Among 11 crystals of space group Pmmn, we look for one whose formation energy comes to -0.48 eV/atom within 0.09 eV/atom, calculating the formation energy with PBE+U in VASP 6.6.1 for one candidate after another. For guidance we have the mean atomic mass of each candidate, which is known in advance and given in the following table.

| candidate | mean atomic mass (u) |
|---|---|
| CaV4CdO8 | 35 |
| K3Cr2Co2O8 | 31 |
| GdIn6Ni3 | 102 |
| GdIn3Au3 | 156 |
| Li5CrO4 | 15 |
| EuReBC | 90 |
| Rb4NaFeO4 | 48 |
| K2CrSiO5 | 26 |
| Gd3Au6Si2Sn3 | 148 |
| NaCrAg4O4 | 57 |
| CaV2O5 | 28 |

Earlier results for crystals of space group Pmmn show that those with a higher mean atomic mass mostly have a higher formation energy as well, and this guides the choice among the candidates.

The search starts with CaV2O5, and the result is -2.81 eV/atom. Being too low, this points towards a higher mean atomic mass. The candidate GdIn3Au3, with a mean atomic mass of 156 u, gives -0.43 eV/atom. That agrees with -0.48 eV/atom within the tolerance, so this crystal is the one we were looking for.